Searching crystals of space group Pm that contain selenium for a target longitudinal speed of sound

We look for a crystal with a longitudinal speed of sound of 2.09 km/s, allowing 0.10 km/s, among 15 crystals of space group Pm that contain selenium. One candidate at a time is calculated with MACE-MPA-0 in MACE 0.3.16.

The table below lists each candidate with its mean atomic mass, which is known in advance.

```
candidate,mean atomic mass (u)
TiNbTe2Se2,92
MgCd5Se3S3,77
Hg8Te3Se2S3,140
Cd8Te3Se2S3,96
Bi2Sb2Te3Se3,128
MgHg5Se3S3,113
Mg8TeSeS6,37
Zn3CdTe2Se2,90
Zn4TeSe2S,72
MgZn5Se3S3,57
Zn3HgTe2Se2,101
TiSbTe2Se2,97
Fe2TeSeS2,64
MgZn3Te2Se2,79
In4Te2SeS,103
```

To choose among the candidates, we use what earlier results for crystals of space group Pm that contain selenium show: a higher mean atomic mass mostly comes with a lower longitudinal speed of sound.

The search starts with Fe2TeSeS2, which gives 5.22 km/s. Because this is too high, we try Bi2Sb2Te3Se3, which has a higher mean atomic mass (128 u), and obtain 2.15 km/s. With this result the search is complete, and this is the crystal that was looked for.